Calculations with r2SCAN in VASP were used to find the volume per atom giving AgCl (CsCl type) a pressure of 2.6 GPa, within 0.3 GPa. Runs were possible only at the following settings: 18.401, 18.85, 19.576 and 20.247 Å³.

The search began at 19.576 Å³, which gave -0.1 GPa. Because a smaller volume means a higher pressure and the value so far was too low, the setting 18.401 Å³ was tried next. It gave 4.0 GPa.

A straight line through the last two runs reached the target at about 18.80 Å³. The nearest setting available, 18.85 Å³, gave 2.5 GPa. That met the target of 2.6 GPa within the tolerance, so the search stopped.